## Search among crystals that contain fluorine for a target static permittivity

To identify which of 9 crystals that contain fluorine had a static permittivity of 8.7 within 0.3, the candidates were calculated individually with r2SCAN in the unnamed plane-wave code.

The table below gives the minimum direct gap of every candidate, as known from previous calculations.

| candidate | structure | minimum direct gap (eV) |
|---|---|---|
| BaF2 | P-62m | 7.1 |
| CaHfF6 | Fm-3m | 8.3 |
| K2TiF6 | P-3m1 | 5.5 |
| HgF2 | fluorite | 1.5 |
| CsBe2BO3F2 | R32 | 6.7 |
| TiZnF6 | R-3 | 4.6 |
| CaSiF6 | Fm-3m | 8.3 |
| PbF2 | fluorite | 5.1 |
| NaBF4 | Cmcm | 9.4 |

Among crystals that contain fluorine, a larger minimum direct gap had been found mostly to go with a lower static permittivity in earlier results. The search made use of this trend.

The first calculation, for HgF2, yielded 10.7.

To lower the result, a candidate with a larger minimum direct gap was selected, namely TiZnF6 (4.6 eV). It gave 8.6.

With this result the search was complete, as the crystal met the target.